Which of the 13 crystals of space group Pmmm that contain silicon has a density of states near the Fermi level of 0.52 states/eV per atom, within 0.01 states/eV per atom, is found by calculating candidates in turn with PBE in GPAW.

Earlier calculations give the volume per atom for each candidate, as listed below.

```json
[
  {"candidate": "HfTaV2Si4", "volume per atom (Å³)": 15.018},
  {"candidate": "Ti2SiGe", "volume per atom (Å³)": 15.451},
  {"candidate": "Cu3SiTe", "volume per atom (Å³)": 18.012},
  {"candidate": "HfTaSi2", "volume per atom (Å³)": 16.747},
  {"candidate": "V4Si3Ge", "volume per atom (Å³)": 13.470},
  {"candidate": "Ta3Si5", "volume per atom (Å³)": 15.511},
  {"candidate": "Zr2SiGe", "volume per atom (Å³)": 18.794},
  {"candidate": "Ta2SiGe", "volume per atom (Å³)": 16.457},
  {"candidate": "Ti3TaSi4", "volume per atom (Å³)": 15.048},
  {"candidate": "ZrTaSiGe", "volume per atom (Å³)": 17.566},
  {"candidate": "HfTi2TaSi4", "volume per atom (Å³)": 15.787},
  {"candidate": "Zr3NbSi4", "volume per atom (Å³)": 17.543},
  {"candidate": "Hf2SiGe", "volume per atom (Å³)": 18.475}
]
```

Within crystals of space group Pmmm that contain silicon, earlier results show that candidates with a larger volume per atom mostly have a lower density of states near the Fermi level. The next candidate is chosen accordingly.

The first candidate is Zr2SiGe. Its density of states near the Fermi level comes out at 0.40 states/eV per atom. To raise the result, HfTaSi2 is taken next, with a smaller volume per atom of 16.747 Å³. It gives 0.51 states/eV per atom. This crystal meets the target 0.52 states/eV per atom within the tolerance, so it is the one sought. The search ends after two runs.